We search 12 films that contain germanium for an electron affinity of 5.29 eV, within 0.10 eV, with one PBE calculation in the unnamed code per candidate. Values of mean nearest-neighbour distance for all candidates, taken from earlier calculations, are as follows.

```
candidate,crystal structure,film,mean nearest-neighbour distance (Å)
Ge2Sb2Te5(010),Cm,6.1 Å,2.7670
BaLi2GeS4(100),I-42m,13.4 Å,2.4123
SiGeO4(001),P2_1,14.3 Å,1.6536
CaMgGe(110),half-Heusler,14.4 Å,2.8699
K6Au6Ge3Te4Se8(010),–,"10 Å, Te at the surface",2.6571
LaSiGe(100),I-4m2,4.3 Å,2.6679
GeO2(110),rutile,9.5 Å,1.8706
SiGe2Pb(100),Pmn2_1,4.2 Å,2.5548
SiGe2Pb3C6(10-10),P31m,5.2 Å,1.8851
ZnGeN2(11-20),R3m,8.1 Å,1.8650
Si2GeSnC2(11-20),P3m1,7.1 Å,1.9820
GeSnO4(010),Cmmm,10.0 Å,1.9557
```

Since earlier results for films that contain germanium show that a larger mean nearest-neighbour distance mostly goes with a smaller electron affinity, the choice follows this trend.

For the first candidate, K6Au6Ge3Te4Se8(010), the electron affinity is 3.72 eV.

Too low. The next candidate has a smaller mean nearest-neighbour distance: Si2GeSnC2(11-20), at 1.9820 Å, gives 4.20 eV.

The value falls short of the target, so ZnGeN2(11-20), with a smaller mean nearest-neighbour distance of 1.8650 Å, comes next and gives 5.06 eV.

Being too low, the result calls for a smaller mean nearest-neighbour distance. SiGeO4(001), with 1.6536 Å, gives 5.30 eV.

This crystal matches the target of 5.29 eV within tolerance and is the one sought, found after four runs.